Calculations with PBE in VASP determine the strain along [0001] under uniaxial stress at which the volume per atom of HfTaVC3 (P-3m1) comes to 10.862 Å³, within 0.009 Å³. Calculations are available only at -1.6, -0.8, 0, +0.8 and +1.6 %.

A first run at 0 % yields 10.912 Å³.

Because stretching a crystal usually gives it more volume, a value that is too high calls for a move to −1.6 %. That setting gives 10.820 Å³.

By a straight line through the last two results, the target lies at about −0.87 %. Run at the nearest setting, −0.8 %: 10.867 Å³.

This meets the target within the tolerance, and no further runs are needed.